## Finding the strain along [001] under uniaxial stress for a set volume per atom in TiGa5Co (P4/mmm)

This entry finds the strain along [001] under uniaxial stress at which the volume per atom of TiGa5Co (P4/mmm) reaches 14.882 Å³, within 0.009 Å³. Calculations with PET-OMAD-S in UPET 0.3.1 supply each value. Runs are possible at -2, -1, 0, +1 and +2 % only.

The initial setting is -2 %, and the result is 14.692 Å³. The current value is too low. It is known that stretching a crystal usually gives it more volume. This points the search to -1 %, and the run there gives 14.729 Å³. A straight line through the last two runs reaches the target at about +3.1 %. The nearest available setting is +2 %, and it gives 14.878 Å³. This lies within the tolerance, so the search stops here.

The runs above are summarized in the next table, in the order in which they took place.

| strain (%) | volume per atom (Å³) |
|---|---|
| -2 | 14.692 |
| -1 | 14.729 |
| 2 | 14.878 |